Which of 13 films that contain indium has a surface energy of 0.21 J/m², within 0.03 J/m²? The surface energy is calculated for one candidate at a time, with MACE-MPA-0 in MACE.

For each candidate, the mean nearest-neighbour distance is already known from earlier calculations. The values are:

| candidate | crystal structure | film | mean nearest-neighbour distance (Å) |
|---|---|---|---|
| In3SbTe2(100) | Immm | 8.6 Å | 2.9514 |
| InTl(110) | Imma | 11.3 Å | 3.3421 |
| Al2InSb2As(100) | I-4m2 | 6.4 Å | 2.5984 |
| La2InNi2(100) | P4/mbm | 3.8 Å | 2.5579 |
| Al2GaInP4(010) | Cm | 3.9 Å | 2.3391 |
| InBi(010) | Immm | 9.3 Å | 3.1044 |
| AlInCO(11-20) | P3m1 | 5.2 Å | 1.9454 |
| Sc2AlIn2N5(100) | C2/m | 4.6 Å | 2.1077 |
| GaIn2As3(11-20) | P3m1 | 6.3 Å | 2.5554 |
| InCuO2(11-20) | P3m1 | 7.0 Å | 2.0075 |
| Sc3In2N5(010) | Immm | 9.1 Å | 2.2452 |
| LiInSe2(110) | I-42d | 8.4 Å | 2.5397 |
| InCu3O2(100) | P2 | 4.6 Å | 1.9296 |

For films that contain indium, earlier results link mean nearest-neighbour distance and surface energy. A larger mean nearest-neighbour distance mostly means a lower surface energy. The next candidate is chosen on that basis. The search starts with InCuO2(11-20), which gives 0.54 J/m². That is too high. Next comes a crystal with a larger mean nearest-neighbour distance: Al2GaInP4(010), at 2.3391 Å. It gives 0.63 J/m². Al2GaInP4(010) went the wrong way. So the mean nearest-neighbour distance alone does not decide the result. The search continues. Next, Al2InSb2As(100), picked for its larger mean nearest-neighbour distance of 2.5984 Å because the last value was too high. It returns 0.45 J/m². Linear estimate: mean nearest-neighbour distance about 2.9441 Å. Closest left: In3SbTe2(100), at 2.9514 Å. Value: 0.21 J/m². This is the crystal that was looked for. The search ends here.